The density of PtSn4Te10 (P-3m1) is to be brought to 7.92 g/cm³, within 0.04 g/cm³, by choosing the pressure. The calculations use VASP 6.6.1 with rev-vdW-DF2. Calculations can be done at 0, 2, 4, 6 and 8 GPa and at no other setting.

A first calculation at 0 GPa yields 7.23 g/cm³. It is known that pressure raises the density. With the current value too low, the search continues at 2 GPa, which yields 7.49 g/cm³. A straight line through the last two runs reaches the target at about 5.3 GPa. The nearest setting available is 6 GPa, which gives 7.93 g/cm³. The result lies close enough to 7.92 g/cm³, so the search stops after three runs.

The runs discussed so far appear in the table below, in chronological order.

| pressure (GPa) | density (g/cm³) |
|---|---|
| 0 | 7.23 |
| 2 | 7.49 |
| 6 | 7.93 |